Which strain along [001] under uniaxial stress gives HfO2 (P4_2/nmc) the uniaxial stress I wanted

The question is at which strain along [001] under uniaxial stress the uniaxial stress of HfO2 (P4_2/nmc) reaches -6.23 GPa, within 0.50 GPa. I answered it with PBE calculations in VASP. My runs are limited to -2, -1, +1 and +2 %, with nothing in between.

At +1 % the first calculation gives 2.58 GPa.

At this point the value is too high. Since more stretching needs more tensile stress, I moved to -2 %, which gave -6.03 GPa. That is within the tolerance, so I stopped there.